Calculations with PBEsol in VASP are made for one candidate at a time to find which of 12 crystals that contain lanthanum has a volume per atom of 21.06 Å³ to within 0.90 Å³. The known mean atomic mass of each candidate is listed below.

```
candidate           structure  mean atomic mass (u)
LaRhSn                  P-62m                 120.2
LaScAl2O6               I-42m                  33.4
La2MnN2Cl2             I4/mmm                  61.7
LaSm                CsCl type                 144.6
LaMgAlO4                 I4mm                  36.3
LaAlS3       cubic perovskite                  52.4
La2MgSi3Ge3              Amm2                  67.1
Li4La4SiGe5                Cm                  69.6
La2TiInO6              P4/mmm                  53.7
Ca2LaTaO6                I4/m                  49.6
Ba2LaAg5Te6              C2/m                 122.8
CaLa                   P4/nmm                  89.5
```

Earlier results for crystals that contain lanthanum show that those with a higher mean atomic mass mostly have a larger volume per atom. This guides the choice of candidates.

1. The search begins with Ba2LaAg5Te6, for which the result is 29.57 Å³.
2. This is too high, so a crystal with a lower mean atomic mass is next: CaLa, with 89.5 u. It gives 37.40 Å³.
3. The value for CaLa went the wrong way, which shows that mean atomic mass is not all that counts. The search proceeds. Since the result is above target, LaMgAlO4 is chosen for its lower mean atomic mass of 36.3 u. It gives 11.84 Å³.
4. Linear estimate from the last two points: mean atomic mass about 55.5 u. The closest remaining candidate is La2TiInO6, at 53.7 u, which yields 13.01 Å³.
5. Too low. Moving to a higher mean atomic mass, Li4La4SiGe5 (69.6 u) is calculated and yields 20.83 Å³.

The value agrees with 21.06 Å³ within tolerance, which identifies this crystal as the one being searched for.